Calculations with PBEsol in GPAW search 13 films that contain aluminium for a work function of 3.88 eV, within 0.04 eV, one candidate at a time. The table below collects the mean nearest-neighbour distance of every candidate, taken from earlier calculations.

```
candidate,crystal structure,film,mean nearest-neighbour distance (Å)
Al5Ga(100),C2/m,18.1 Å,2.7985
Mn2AlW(110),Heusler,8.3 Å,2.4876
Al2CoCu3(11-20),R-3m,5.8 Å,2.3343
Al2CoAg(110),P4/mmm,6.0 Å,2.5212
Al3Co(111),Cu3Au type,10.9 Å,2.5628
YAl3(0001),P6_3/mmc,9.1 Å,2.8360
Al3NiCuPt(110),P4mm,4.2 Å,2.4937
Al4Ga(001),–,"12 Å, Al at the surface",2.7434
Ca3Al5Cd2Si5(11-20),–,"10 Å, Cd at the surface",2.6319
YAl(110),CsCl type,12.6 Å,3.0726
Al5Mo(10-10),P6_322,8.5 Å,2.6665
AlBP2(100),C2/m,5.9 Å,1.9995
ZnAl2(001),Immm,8.5 Å,2.7231
```

The search draws on a trend among films that contain aluminium: in earlier results, those with a larger mean nearest-neighbour distance mostly show a smaller work function.

For the first candidate, Al5Mo(10-10), the calculation gives 4.15 eV. That is too high, so the next candidate has a larger mean nearest-neighbour distance: YAl3(0001), at 2.8360 Å. It gives 3.88 eV. This meets the target of 3.88 eV, so this crystal is the one sought.